# Finding the biaxial strain in the (001) plane that gives Ti3AlC (Pm-3m) a chosen product of resistivity and mean free path

For Ti3AlC (Pm-3m), the product of resistivity and mean free path depends on biaxial strain in the (001) plane. Which value gives 15.2 ×10⁻¹⁶ Ω m², within 0.1 ×10⁻¹⁶ Ω m²? PBEsol calculations in the unnamed code decide. For this search, the available settings are -2.25, -1.5, -0.75 and 0 %. Values in between cannot be calculated.

The first run, at 0 %, gives 16.0 ×10⁻¹⁶ Ω m². At the end of the range, the first run gave a value that is too high. That leaves settings on one side only. Next is -0.75 %, which gives 15.9 ×10⁻¹⁶ Ω m². The change helped, but the target is not reached yet. Next is -1.5 %, further along. It gives 15.7 ×10⁻¹⁶ Ω m². Right direction, too short a step. We go on to -2.25 % and get 15.1 ×10⁻¹⁶ Ω m². That is close enough to 15.2 ×10⁻¹⁶ Ω m². The search stops after four runs. Exactly 15.2 ×10⁻¹⁶ Ω m² lies at about -2.125 %, interpolated between runs.